**Crystals that contain oxygen screened for a prescribed band gap**

Among 13 crystals that contain oxygen, the one with a band gap of 1.42 eV, within 0.10 eV, is sought. The band gap is calculated with r2SCAN in Quantum ESPRESSO for one candidate at a time. The crystal structures used here had been relaxed beforehand with PBE+D3(BJ). Known values of the mean atomic mass for the candidates are collected in the table below.

```
candidate    structure  mean atomic mass (u)
CrO3              Ama2                 25.00
HgO        zinc blende                108.29
ZnO           P4_2/mnm                 40.69
HgO             P3_221                108.29
MgTiO3            P4mm                 24.03
ZnO           wurtzite                 40.69
HgO               Pnma                108.29
SrZrI2O2          P4mm                 77.44
HgO               Imm2                108.29
MgZrO3            P4mm                 32.71
H2O             C222_1                  6.00
PtO2         CdI2 type                 75.69
ZnO        zinc blende                 40.69
```

In earlier results for crystals that contain oxygen, the band gap is mostly smaller when the mean atomic mass is higher. The selection of candidates is based on this.

The first candidate is SrZrI2O2, for which a band gap of 1.55 eV is obtained.

A higher mean atomic mass is sought in the next candidate because the last result lies above the target. This leads to HgO (P3_221), with 108.29 u, which gives 1.40 eV.

The target is thereby met within the tolerance, and this crystal is taken as the one looked for.